This search concerns Ta2N (P-3m1) and its shortest interatomic distance. The target is 2.163 Å, with a tolerance of 0.001 Å. The setting to vary is the biaxial strain in the plane normal to [001], and the runs use PBEsol in the unnamed plane-wave code. The only settings that can be computed are 0, +1.23, +1.62 and +3.73 %.

We begin with a run at 0 %. This gives 2.145 Å. At this point the value is too low. The relevant fact is that stretching a crystal usually moves its atoms apart. This points to +1.23 % as the next setting. The run gives 2.150 Å.

Drawing a straight line through the last two results gives about +4.43 % for the target. The nearest setting available is +3.73 %. It yields 2.162 Å. The result falls inside the tolerance. The search is complete.